Which of 14 crystals that contain zirconium has a mean nearest-neighbour distance of 2.71 Å, within 0.03 Å? The mean nearest-neighbour distance is calculated with PBE in VASP, one candidate at a time. For all candidates, the mean atomic mass is known in advance. The values are as follows.

| candidate | structure | mean atomic mass (u) |
|---|---|---|
| ZrSi2Ge2C | P3m1 | 51 |
| ZrHfO4 | Pmmn | 56 |
| ZrTi2C3 | Immm | 37 |
| ZrSi | Cmcm | 60 |
| ZrGe3Sn4 | P3m1 | 98 |
| Zr2HfS6 | Immm | 61 |
| ZrMnAlCo | F-43m | 58 |
| BaSrZr2O6 | Pmn2_1 | 50 |
| KZr2BiO6 | Pmm2 | 53 |
| Zr2Si | I4/mcm | 70 |
| KLaZr2O6 | Pmma | 46 |
| Zr3SiGe2O12 | P2 | 36 |
| ZrHf2Ti4NbSi8 | Pmm2 | 60 |
| Zr2HfTiO8 | P-4m2 | 45 |

The choice is guided by earlier results for crystals that contain zirconium. In these, a higher mean atomic mass mostly accompanies a larger mean nearest-neighbour distance. The calculation for ZrSi2Ge2C, the first candidate, yields 2.23 Å. Since the value is too low, the search moves to a higher mean atomic mass. Zr2Si, with 70 u, gives 2.77 Å. By a linear estimate from the last two results, the target corresponds to a mean atomic mass near 68 u. Zr2HfS6, with 61 u, is the closest remaining candidate and gives 2.69 Å. This crystal fulfils the condition. The search ends after three runs.